Crystals of space group I-42d that contain selenium: selection by Young's modulus

Question: which of 10 crystals of space group I-42d that contain selenium has a Young's modulus of 43.1 GPa, within 1.0 GPa? The Young's modulus is calculated with MACE-MPA-0 in MACE, one candidate at a time.

Known volumes per atom of the candidates, from earlier calculations:

| candidate | volume per atom (Å³) |
|---|---|
| MgCdSe2 | 28.578 |
| SiSe2 | 27.531 |
| NaGaSe2 | 27.224 |
| ZnCdSe2 | 26.764 |
| LiGaSe2 | 24.188 |
| Ga2SiSe | 23.588 |
| GeSe2 | 28.803 |
| B2SeC | 10.237 |
| Ga2GeSe | 24.661 |
| GaAgSe2 | 25.846 |

Guide: among crystals of space group I-42d that contain selenium, earlier results link a larger volume per atom with a lower Young's modulus in most cases.

For SiSe2, the first candidate, the Young's modulus is 35.8 GPa. Too low, so next a crystal with a smaller volume per atom: NaGaSe2, at 27.224 Å³. It gives 22.6 GPa. NaGaSe2 does not follow the guide, as its result moved away from the target. So more than volume per atom matters, and the search continues. To raise the result, the next crystal has a smaller volume per atom: GaAgSe2, 25.846 Å³, giving 42.5 GPa. With this result the target 43.1 GPa is met, and this crystal is the answer.